The question is at which uniaxial strain along y the shortest interatomic distance of WC (P-6m2) reaches 2.178 Å, within 0.002 Å. I answered it with r2SCAN calculations in the unnamed plane-wave code. The runs are limited to -3.01, -2.01, -0.49 and 0 %.

The first run, at -0.49 %, gives 2.194 Å. The current value is too high. The relevant fact here is that stretching a crystal usually moves its atoms apart. Following it, the next setting is -2.01 %. That run gives 2.179 Å. That result meets the target within the tolerance. No further runs are needed.